Finding the right shear strain between [100] and [010] for a chosen mean nearest-neighbour distance in Pb4Te2SeS (P2/m)

We look for the shear strain between [100] and [010] that gives Pb4Te2SeS (P2/m) a mean nearest-neighbour distance of 3.093 Å, within 0.002 Å. Each run is a PET-MAD-S 1.6 calculation in UPET 0.3.1. Runs were possible at a fixed set of settings only. These were 0, +1.8, +3.6 and +5.4 %.

At 0 %, the calculation gives 3.107 Å.

The search began at an extreme setting. The result came out too high. Only settings on one side can bring it down, so +1.8 % is next. The new value is 3.094 Å.

That is within the tolerance, and the search ends.